# Finding the pressure that sets the volume per atom of Al2In4As3N3 (P3m1)

The target is a volume per atom of 18.257 Å³ for Al2In4As3N3 (P3m1), with a tolerance of 0.060 Å³. The pressure is varied, and each setting is calculated with PBEsol in VASP. Only the values 0, 1.5, 3 and 6 GPa can be sampled in the calculations.

The starting point is 0 GPa. It gives 19.482 Å³. The value is too high at this point. We moved to 3 GPa, since pressure lowers the volume per atom. The new value is 18.842 Å³. A linear estimate from the last two runs puts the target near 5.7 GPa. The closest setting is 6 GPa. It gives 18.299 Å³. This value is close enough to the target. The search is complete after three runs.